**Finding the pressure that gives NaCl (zinc blende) the desired density**

At which pressure does the density of NaCl (zinc blende) come to 1.93 g/cm³, within 0.06 g/cm³? The question was answered with PBEsol calculations carried out in the unnamed plane-wave code. Runs are available at -2, -1, 0, 0.9, 2.1, 4.5, 9, 15 and 30 GPa and at no other settings, which means the setting in question can only be one of these.

The search begins at 0 GPa, where the result is 1.65 g/cm³. It is known that pressure raises the density. With the current value too low, this pointed the search toward 2.1 GPa, and the run there gave 1.81 g/cm³. A straight line through the last two runs reaches the target at about 3.67 GPa, so the nearest available setting, 4.5 GPa, is taken next and gives 1.96 g/cm³. This satisfies the tolerance, and the search is complete.